The aim was to find the thickness of a film with (111) faces at which Mg2Ge (antifluorite) has a mean nearest-neighbour distance of 2.7200 Å, to within 0.0005 Å, using PBEsol calculations in GPAW. Calculations are available only at 7.3, 11, 14.7 and 18.4 Å, so the answer is limited to these settings.

The first run, at 14.7 Å, gives 2.7289 Å. This is too high, and since one run does not show which way to go, we made a second run at 18.4 Å, which gives 2.7347 Å. The value moved away from the target, and the next run was therefore at 7.3 Å, on the opposite side. It gives 2.7185 Å. Between 7.3 Å and 14.7 Å the value passes the target, so 11 Å is chosen next. The result is 2.7198 Å. The target, 2.7200 Å, is thus reached within the tolerance after four runs, and the search ends.